This page records a search for the share of S replaced by Se at which the lattice parameter c of CuInS2 (P-4m2) comes to 5.4811 Å, with a tolerance of 0.0100 Å. All runs use r2SCAN in VASP 6.6.1. We can run calculations at 0, 12.5, 62.5, 87.5 and 100 % and at no other settings.

The search begins with a run at 100 %, giving 5.7842 Å. The first setting tried sits at the edge of the range, and the result was too high. Only settings on one side are left to try. 87.5 % comes next and yields 5.7476 Å. Since the last step fell short of the target while moving the right way, we continue to 62.5 %. The result is 5.6786 Å. The result moved towards the target without reaching it, so 0 %, further along, is next. It yields 5.4868 Å. This meets the target of 5.4811 Å within the tolerance, so no further runs are needed.